Locating the pressure at which HfTiPb2O6 (P4/mmm) attains a given lattice parameter c

We sought the pressure at which the lattice parameter c of HfTiPb2O6 (P4/mmm) reaches 8.074 Å to within 0.007 Å, using PBE calculations in VASP. Runs are available at 0, 2.5, 5 and 10 GPa and at no other settings.

The first run was performed at 5 GPa and gave 8.003 Å. It is known that pressure usually shortens the lattice parameters. With the current value too low, the search moved to 2.5 GPa, where the result was 8.038 Å. A straight line through the last two points reaches the target at about -0.1 GPa. The nearest available setting is 0 GPa, which gave 8.076 Å. The target is satisfied at 0 GPa, where the value is 8.076 Å. This required three runs.

For reference, the runs described above are summarised below in chronological order.

```
pressure (GPa)  c (Å)
5               8.003
2.5             8.038
0               8.076
```